Screening crystals of space group P2/m for a target value of the effective hole mass

From 12 crystals of space group P2/m, a crystal is to be identified whose effective hole mass is 2.15 mₑ, within 0.05 mₑ. The effective hole mass is obtained one candidate at a time from r2SCAN calculations in GPAW 26.7.0.

The band gap of each candidate is known from earlier calculations and is listed below.

```json
[
  {"candidate": "GaCdS2Cl", "band gap (eV)": 1.153},
  {"candidate": "Y3Sc2InN6", "band gap (eV)": 0.984},
  {"candidate": "InCdS2Cl", "band gap (eV)": 1.086},
  {"candidate": "TiSi3O8", "band gap (eV)": 1.607},
  {"candidate": "SiSn3O8", "band gap (eV)": 2.253},
  {"candidate": "YSc2N3", "band gap (eV)": 0.408},
  {"candidate": "ScCdS2Cl", "band gap (eV)": 1.599},
  {"candidate": "Y5InN6", "band gap (eV)": 1.079},
  {"candidate": "AlCdS2Cl", "band gap (eV)": 1.798},
  {"candidate": "Zr3SiO8", "band gap (eV)": 3.222},
  {"candidate": "Y6ScAlN8", "band gap (eV)": 0.613},
  {"candidate": "YSc2InN4", "band gap (eV)": 1.218}
]
```

Earlier results for crystals of space group P2/m show that those with a larger band gap mostly have a larger effective hole mass. This guides the choice of candidates.

For Y3Sc2InN6, the first candidate, the calculation gives 0.43 mₑ.

Since the value is too low, a candidate with a larger band gap is chosen, namely Zr3SiO8 (3.222 eV). The calculation gives 2.15 mₑ.

The search is thus complete: this crystal meets the requirement within the tolerance.